Crystals that contain ruthenium screened for net spin moment per atom

This section searches 13 crystals that contain ruthenium for a net spin moment per atom of 1.36 μB, within 0.06 μB. Calculations are done individually with VASP, using r2SCAN. Structures were taken from a prior relaxation with PBEsol. Values of density of states near the Fermi level for each candidate, from earlier calculations, are listed below.

| candidate | DOS within 0.2 eV of the Fermi level (states/eV per atom) |
|---|---|
| MnRu3 (R-3m) | 1.05 |
| Ba2TiRuO6 (P4/mmm) | 0.14 |
| AlRuBi2O6 (R-3) | 0.40 |
| Co3Ru (P6_3/mmc) | 1.17 |
| La2AlRuO6 (P4/mmm) | 0.17 |
| CoRu2 (Fmmm) | 1.12 |
| Co3Ni2Ru (Pmmm) | 1.05 |
| Mn6PtRuC2 (P4/mmm) | 0.72 |
| AlNi2Ru (Heusler) | 0.90 |
| ScRuBi2O6 (P4/mmm) | 0.27 |
| FeRu2Si (Heusler) | 0.44 |
| Co3Ni3Ru2 (P-4m2) | 0.71 |
| CoNiCuRu (F-43m) | 0.51 |

Earlier results for crystals that contain ruthenium show that those with a higher density of states near the Fermi level mostly have a larger net spin moment per atom. This guides the choice of candidates. First run: AlNi2Ru, with a net spin moment per atom of 0.54 μB. Since the value is below the target, Co3Ru is chosen next for its higher density of states near the Fermi level of 1.17 states/eV per atom. It yields 1.40 μB. With this result the target of 1.36 μB is met. This is the crystal sought.